Which biaxial strain in the (110) plane gives TiO2 (I4_1/amd) a lattice thermal conductivity at 300 K of 6.2 W/(m K)? The tolerance is 0.2 W/(m K). Runs with PBEsol in VASP settle this. The permitted settings are 0, +1.5, +3 and +4.5 %. Runs at other settings are not possible.

The search starts at +3 %. The value there is 7.4 W/(m K). The result is too high. A second point is needed to find the direction. At +1.5 % the value is 8.5 W/(m K). The last two runs define a straight line. It meets the target at about +4.6 %. At +4.5 %, the nearest setting, the value is 6.1 W/(m K). This is close enough to the target. No further runs are needed.